### V12AlSn3 (Pmmm): adjusting the pressure to obtain a set density

Using PET-OMat-S in UPET, we searched for the pressure at which the density of V12AlSn3 (Pmmm) came to 7.679 g/cm³, within 0.040 g/cm³. Runs were possible only at the settings 0, 5, 10 and 20 GPa, so the calculations were limited to these values.

At 0 GPa, the first calculation gave 6.898 g/cm³. At this point the value was too low. From physics, pressure raises the density. Following this, 5 GPa was run next and gave 7.126 g/cm³. From a straight line through the two most recent runs, the target lay at about 17.1 GPa. The next run was made at 20 GPa, the nearest available setting, and gave 7.682 g/cm³. Since this lay within the tolerance, no further runs were needed, and three runs had been made in total.